## Candidates among crystals that contain potassium for a wanted refractive index

The question was which of these 13 crystals that contain potassium has a refractive index of 1.809, give or take 0.040. I ran the candidates one by one with PBE in VASP 6.6.1.

Here is the band gap of each candidate from earlier calculations.

| candidate | structure | band gap (eV) |
|---|---|---|
| KAlGeO4 | P6_3 | 3.714 |
| K2Li2HfTiN4 | I-42m | 2.001 |
| KCdCO3F | P-6m2 | 1.736 |
| KTaO3 | Cmcm | 4.088 |
| KBiS2 | R-3m | 1.444 |
| K2HfCl6 | Fm-3m | 4.101 |
| K3CrAgSeO8 | P3m1 | 2.438 |
| KLiF2 | I-42d | 6.308 |
| RbKGeF6 | P3m1 | 5.774 |
| Cs3KBr4 | Im-3m | 3.916 |
| K2AgSbCl6 | Fm-3m | 1.307 |
| K2ZrB2O6 | R-3m | 3.525 |
| KAgSnF6 | F-43m | 1.672 |

For crystals that contain potassium, earlier results show a clear trend. A larger band gap usually means a lower refractive index. So I picked candidates with that in mind.

1. The first candidate was RbKGeF6. Its refractive index came out at 1.426.
2. Too low. Next was K2HfCl6, with a smaller band gap of 4.101 eV. The result was 1.666.
3. From the last two results, a linear estimate suggests a band gap of about 3.104 eV. So I ran K2ZrB2O6, whose band gap of 3.525 eV is closest. That gave 1.781.

This one fits, so I stopped here.